**The thickness of a film with (001) faces at which Sr2AuC (Cmcm) attains a given density of states near the Fermi level**

The question is at which thickness of a film with (001) faces the density of states near the Fermi level of Sr2AuC (Cmcm) reaches 1.338 states/eV per atom, within 0.030 states/eV per atom. Calculations with PBE in SIESTA 5.4.2 answer it. Calculations are available only at 5, 7.5, 10 and 12.5 Å.

The initial run at 5 Å yields 1.598 states/eV per atom. The first run, at the extreme end of the available settings, gives a value above the target, so only the settings on one side remain. The next is 7.5 Å, which gives 1.328 states/eV per atom. This is close enough to the target, and two runs suffice.